The search covers 10 tantalum-doped crystals. For each candidate, UPET calculates the substitution energy with PET-MAD-S 1.6. The target is 1.283 eV, with a tolerance of 0.100 eV.

The table below gives the known distance to the site's neighbours of each candidate. The values are taken from earlier calculations.

```
candidate,crystal structure,defect,mean distance to neighbours (Å)
ZrHfC,Pmn2_1,"Ta-doped, cell of 24 atoms",2.197
ReO3,P6_322,"Ta-doped, +1.5% biaxial strain in the (0001) plane, cell of 24 atoms",1.968
HfTiCN,R3m,"Ta-doped, cell of 28 atoms",2.225
Zr2Ti3N5,R-3m,"Ta-doped, cell of 40 atoms",2.213
TiAs,P6_3/mmc,"Ta-doped, cell of 32 atoms",2.611
ScVO4,I4_1/amd,"Ta-doped, cell of 36 atoms",1.833
TiNbAl5Cu,P4/mmm,"Ta-doped, cell of 32 atoms",2.815
YNbSi4,Amm2,"Ta-doped, cell of 30 atoms",2.722
NbW2CN2,P-6m2,"Ta-doped, −2.4% biaxial strain in the (0001) plane, cell of 24 atoms",2.196
ScAl,CsCl type,"Ta-doped, cell of 32 atoms",2.838
```

Earlier results cover tantalum-doped crystals. They show that a larger distance to the site's neighbours mostly comes with a higher substitution energy. The workflow uses this to pick candidates.

1. Candidate one is Ta-doped NbW2CN2. It yields −1.644 eV.
2. Since the value is too low, the next crystal needs a larger distance to the site's neighbours. Ta-doped TiNbAl5Cu has a distance to the site's neighbours of 2.815 Å. Its calculated value is 0.361 eV.
3. This result is too low. The next candidate therefore has a larger distance to the site's neighbours. It is Ta-doped ScAl, with a distance to the site's neighbours of 2.838 Å. Its result is 1.257 eV.

The target of 1.283 eV is met by this crystal. The search stops after three runs.